Selection of a crystal by mean nearest-neighbour distance from crystals of space group Pmm2

The aim is to find which of 10 crystals of space group Pmm2 has a mean nearest-neighbour distance of 2.4728 Å, within 0.0200 Å. The mean nearest-neighbour distance is calculated with PBE in VASP, one candidate at a time. For all candidates, the mean atomic mass is known beforehand:

```
candidate   mean atomic mass (u)
YInSeO                      74.7
ZrCo6Mo                     67.6
ZrTiMo2Si4                  55.4
Si7Sn                       39.4
Cd6B2C3O3                   55.7
TiWCN                       64.4
ScCuSeO                     50.9
Ni3Si2Ge                    50.8
AlGaBiSb                   106.9
SiGe2Sn                     73.0
```

Among crystals of space group Pmm2, a higher mean atomic mass has mostly gone with a larger mean nearest-neighbour distance in earlier results. The search uses this as a guide. The search begins with SiGe2Sn, at 2.5207 Å. The value is above the target. A candidate with a lower mean atomic mass, ZrCo6Mo at 67.6 u, gives 2.4802 Å. This lies within tolerance, so this crystal is the one sought.